We looked for a band gap of 2.26 eV, within 0.06 eV, among 9 crystals that contain copper. One candidate at a time was calculated with PBEsol in Quantum ESPRESSO.

The formation energy of each candidate is known from earlier calculations and is listed below.

```
candidate,structure,formation energy (eV/atom)
CuRh,Cmmm,0.1651
AlCu2Ag2,R3m,0.0192
Y2AlCu3O6,C2/m,-2.2590
AlCuO2,P4mm,-1.3326
LaAlCu2O4,C2/m,-2.0354
LiCu7O4,P2/m,-0.5669
Na2LiCuS2,P-6m2,-0.9137
Cu3Sn2Sb2,Cm,0.0234
GaCuS2,I-42d,-0.6214
```

The search is guided by a trend seen in earlier results for crystals that contain copper. In these, a higher formation energy is mostly accompanied by a smaller band gap.

The first candidate was Cu3Sn2Sb2, with a band gap of 0.00 eV.

The value was too low. The next candidate, Y2AlCu3O6, has a lower formation energy of -2.2590 eV/atom, and it gave 2.27 eV.

It is therefore the crystal that was looked for. The search required two runs.